**Screening crystals that contain antimony for a target longitudinal speed of sound**

Among 11 crystals that contain antimony, one with a longitudinal speed of sound of 4.7 km/s, within 0.1 km/s, is sought. The longitudinal speed of sound is obtained with PET-MAD-S 1.6 in UPET 0.3.1, one candidate per run.

The following values of the volume per atom come from earlier calculations on the candidates.

\begin{tabular}{lrr}
\hline
candidate & structure & volume per atom (Å³) \\
\hline
GaIn4Sb2P3 & R3m & 28.117 \\
Ga2InSbAsP & Pmm2 & 25.457 \\
Ga2In2SbAsP2 & P1 & 25.618 \\
Mg6SbAs3 & Cm & 22.597 \\
AlGaIn2Sb4 & I-42m & 32.029 \\
GaIn2BiSb2 & Cm & 33.929 \\
AlIn2SbAs2 & P3m1 & 28.470 \\
In3SbAsN & Cm & 25.191 \\
Zr2GaSb3 & P-4m2 & 22.699 \\
Ga6Sb5As & Cm & 27.840 \\
Ga2BSbP2 & P1 & 19.051 \\
\hline
\end{tabular}

The candidates are crystals that contain antimony. For such crystals that contain antimony, earlier results link a larger volume per atom with a lower longitudinal speed of sound in most cases. The choice relies on this link.

Ga2InSbAsP is calculated first and gives 4.4 km/s. The value falls short of the target, so the search moves to a smaller volume per atom. Zr2GaSb3, at 22.699 Å³, gives 4.5 km/s. Since the value is below the target, a crystal with a smaller volume per atom is chosen next. This is Mg6SbAs3 (22.597 Å³), which gives 4.7 km/s. This crystal meets the target, which ends the search.